Among 11 crystals of space group P3m1, the one with a maximum zone-centre phonon frequency without LO shift of 366 cm⁻¹, within 20 cm⁻¹, is sought. Candidates are calculated one after another with PBEsol+D3(BJ), using SIESTA 5.4.2. Known values of the mean atomic mass for all candidates are given in the table.

| candidate | mean atomic mass (u) |
|---|---|
| GaInP2 | 61.6 |
| Al2GaSb2As | 73.7 |
| In4Se3S | 91.0 |
| CdHgSeS | 106.0 |
| GaInN2 | 53.1 |
| GaInAs2 | 83.6 |
| Cd2AsBr | 94.9 |
| MgSnN2 | 42.8 |
| CdPbTe2 | 143.7 |
| GaInSb2 | 107.0 |
| Zn3HgTe2Se2 | 101.2 |

Among crystals of space group P3m1, earlier calculations indicate that those with a higher mean atomic mass generally have a lower maximum zone-centre phonon frequency without LO shift, and the selection was made on this basis. Starting with GaInAs2, the calculated value is 256 cm⁻¹. Since the result is too low, GaInP2 is chosen next for its lower mean atomic mass of 61.6 u. Its calculated value is 368 cm⁻¹. Its value lies within the tolerance, and it is thus the crystal sought.